# Choice of biaxial strain in the (001) plane for a target electronic permittivity in GaN (zinc blende)

For GaN (zinc blende), the electronic permittivity is to be brought to 6.053, within 0.008, by choice of biaxial strain in the (001) plane. Each run is a calculation with LDA in Quantum ESPRESSO. The crystal structures had been relaxed with PBEsol beforehand. Only the following settings are available for calculation: 0, +0.8, +1.6 and +2.4 %.

First run: +1.6 %, result 5.994. Since the value is below the target and one run gives no direction, the next run is at +2.4 %. The result is 6.055. This meets the target: at +2.4 %, the value is 6.055. The search took two runs. Interpolation places exactly 6.053 at roughly +2.374 %.